This section determines, by PBE calculations in GPAW, the thickness of a film with (010) faces that brings the net spin moment per atom of FeNiB2 (Amm2) to 0.357 μB with a tolerance of 0.003 μB. The set of permitted settings is limited to 4.4, 5.8, 7.3 and 8.8 Å, and any run must use one of these.

Starting at 4.4 Å yields 0.443 μB. Next is 5.8 Å, which gives 0.357 μB. It was chosen because the first run, at an extreme of the range, gave a value above the target, so only one side of the range was left to search. With this the target of 0.357 μB is met to within tolerance, and no further runs are needed.